# Searching among crystals that contain magnesium for a target bulk modulus

We want a crystal with a bulk modulus of 143 GPa, within 4 GPa, from a list of 10 crystals that contain magnesium. Method: SevenNet-l3i5, program: SevenNet 0.13.0, one candidate per run.

For a start, here is the formation energy of each candidate from earlier calculations.

| candidate | formation energy (eV/atom) |
|---|---|
| MgNi2Si (P6_3/mmc) | −0.468 |
| MgScHC (P4/mmm) | −0.333 |
| NaNdMgHg (F-43m) | −0.137 |
| Mg2HgO3 (Immm) | −1.719 |
| Mg2Ge3O8 (P6_3mc) | −1.983 |
| Mg3CdCo2Te6 (Pm) | −0.365 |
| MgZnSe2 (R3m) | −0.968 |
| Mg3Zn2Se2S3 (R3m) | −1.129 |
| MgZnHg2Te4 (I-4) | −0.418 |
| MgZn5O6 (Cm) | −1.641 |

Among crystals that contain magnesium, a higher formation energy mostly goes with a lower bulk modulus in earlier results. We use that to guide the choice.

Starting with MgZnHg2Te4: 36 GPa. Below target. Next is Mg2Ge3O8, with a lower formation energy (−1.983 eV/atom). Result: 146 GPa. This is the crystal we were looking for, found after two runs.